Which of 13 crystals of 5 elements has a band gap of 1.94 eV, within 0.10 eV? The band gap is calculated for one candidate at a time with HSE06+D3(BJ) in the unnamed plane-wave code.

The formation energy of each candidate is known from earlier calculations and is listed below.

| candidate | structure | formation energy (eV/atom) |
|---|---|---|
| CuH12C4N20Cl2 | P4nc | -0.058 |
| PTeH2C8F3 | P-1 | -0.203 |
| HgH4C3NF2 | P-1 | -0.469 |
| Te2H3C4NO | P-1 | 0.058 |
| PH2SeC8F3 | P-1 | -0.245 |
| H2SeC6S2I2 | P-1 | 0.237 |
| HgH4C3I2N | P-1 | -0.238 |
| HgH4C3Br2N | P-1 | -0.267 |
| H3C4S2NO | P-1 | -0.179 |
| PH2C8OF3 | P-1 | -0.371 |
| ZnH10C10N2F4 | P2_1/c | -0.524 |
| H3Se2C4NO | P-1 | -0.058 |
| HgH4C3NCl2 | P-1 | -0.287 |

Previous calculations on crystals of 5 elements show that a smaller band gap is mostly found together with a higher formation energy. The next candidate is chosen with this in mind. The first candidate is PH2C8OF3, with a band gap of 2.15 eV. Since the value exceeds the target, the next candidate has a higher formation energy. This is HgH4C3NCl2 (-0.287 eV/atom), which yields 4.11 eV. The value for HgH4C3NCl2 runs counter to the rule of thumb, moving away from the target. Formation energy is therefore not the sole guide, and further candidates are considered. Being too high, the last result points to a higher formation energy. Te2H3C4NO, with 0.058 eV/atom, is calculated next and gives 0.00 eV. The value lies below the target. Moving to a lower formation energy, the next choice is HgH4C3I2N (formation energy: -0.238 eV/atom), with the result 3.25 eV. A straight line through the last two results puts the target at a formation energy of about -0.119 eV/atom. Of the remaining candidates, H3C4S2NO comes closest (-0.179 eV/atom), and it gives 1.93 eV. H3C4S2NO meets the target with 1.93 eV, after five runs.